The task is to find the share of Pt replaced by Cu at which Cd2Pt (antifluorite) has a mean nearest-neighbour distance of 2.77 Å, within 0.01 Å. Each trial is a HISS calculation in the unnamed code. It should be borne in mind that the computations are limited to 0, 25, 50, 75 and 100 %.

The opening run is made at 100 %, and it returns 2.72 Å. With the first run made at a limit of the range and its value too low, settings on only one side are left for consideration. 75 % is selected next. The result is 2.73 Å. Not far enough yet, although the direction is right. A run further on, at 25 %, returns 2.75 Å. We moved in the right direction but fell short, and the next run is therefore at 0 %. It yields 2.77 Å. We are within the tolerance, so the search is complete.